Finding the pressure that gives HfWO5 (Pmn2_1) a chosen lattice parameter c

The question is which pressure brings the lattice parameter c of HfWO5 (Pmn2_1) to 12.927 Å, within 0.010 Å. Runs with PET-MAD-S 1.6 in UPET are used to find it. Each calculation must use one of the settings 0, 4, 8 and 16 GPa. Settings outside this list are not available.

The initial setting is 0 GPa. It gives 13.224 Å. The value obtained so far was too high. It is known that pressure usually shortens the lattice parameters. The next run therefore used 4 GPa, on the side this points to. It gave 13.137 Å.

A straight line through the last two runs reaches the target at about 13.7 GPa. The nearest available setting is 16 GPa, which gives 12.931 Å. This value is within the tolerance. The search ends after three runs.